For WS2 (P6_3/mmc), the number of layers giving an electron affinity of 4.30 eV within 0.01 eV is sought through rev-vdW-DF2 calculations in Quantum ESPRESSO 7.5. The accessible settings are limited to 1, 2, 3 and 5 layers.

At 3 layers, the initial calculation yields 4.23 eV. Below target after one run, the search continues at 2 layers, with a result of 4.15 eV. Since the previous step moved away from the target, the search turns to 5 layers, yielding 4.30 eV. Since this matches the target of 4.30 eV within the tolerance, no further runs are needed.